A mean nearest-neighbour distance of 1.80 Å, within 0.03 Å, is sought among 14 crystals that contain vanadium. For this purpose, the candidates are calculated individually with Quantum ESPRESSO 7.5 at the PBEsol level.

The table below summarizes the mean atomic mass of each candidate, which does not need to be calculated.

| candidate | structure | mean atomic mass (u) |
|---|---|---|
| Ti2NbVS8 | P2/m | 41.34 |
| VMo2N3 | R32 | 47.48 |
| ZrTi2VS8 | P2/m | 41.20 |
| NbV2WS8 | Imm2 | 52.93 |
| TaVO5 | P4/nmm | 44.56 |
| Hf2TiVO8 | P-1 | 48.65 |
| VH2 | fluorite | 17.65 |
| V2Se5 | I4/mmm | 70.96 |
| VNiPt | P4/nmm | 101.57 |
| TaVSi2 | Immm | 72.02 |
| V2CoSe4 | C2/m | 68.10 |
| TiV2W | Heusler | 83.40 |
| VGeH | P-6m2 | 41.53 |
| VAlO3 | R32 | 25.18 |

Earlier results for crystals that contain vanadium show that those with a higher mean atomic mass mostly have a larger mean nearest-neighbour distance. This was used to guide the choice of candidates. The calculation for ZrTi2VS8, chosen as the first candidate, gives 2.38 Å. With the result above the target, VH2 is selected next for its lower mean atomic mass of 17.65 u. This yields 1.80 Å. As this value lies within the tolerance of the target, the search among the crystals was concluded with this candidate.